We looked for the share of B replaced by Al that brings the volume per atom of BP (zinc blende) to 15.94 Å³, with a tolerance of 0.40 Å³, using LAK in VASP 6.6.1. Only the settings 0, 25, 50, 75 and 100 % were possible for the runs.

The first run, at 75 %, gives 18.36 Å³. Since this is too high and we do not yet know which way the value changes, we also ran 50 %, which gives 16.09 Å³. This meets the target of 15.94 Å³ within the tolerance, which ends the search.